This search goes through 10 crystals of three elements looking for a formation energy of −3.5156 eV/atom (tolerance 0.1000 eV/atom). Each candidate is calculated on its own, using LAK in VASP. The candidates with their known mean atomic mass:

```
candidate         mean atomic mass (u)
ScGaN2 (P3m1)                    35.67
Al2InF9 (P-3m1)                  28.31
Ga2PN (P-4m2)                    46.11
Sc3AlO (Pm-3m)                   35.57
TiNiSi2 (P4/mmm)                 40.68
NaCuSe (P4/nmm)                  55.17
GeSn2N4 (P2_1/m)                 52.30
YTaO4 (Cmmm)                     55.64
YScN2 (P4/mmm)                   40.47
HfSiC2 (P3m1)                    57.65
```

Earlier work on crystals of three elements suggests a rule of thumb: where the mean atomic mass is higher, the formation energy is mostly higher too. We follow it here.

1. First candidate: HfSiC2, with a formation energy of −0.1818 eV/atom.
2. The last result is above the target, so the search moves to a lower mean atomic mass. Sc3AlO, with 35.57 u, gives −1.5281 eV/atom.
3. Too high, so we chose Al2InF9, with a lower mean atomic mass of 28.31 u. It gives −3.5946 eV/atom.

That matches −3.5156 eV/atom within the tolerance, so this is our crystal.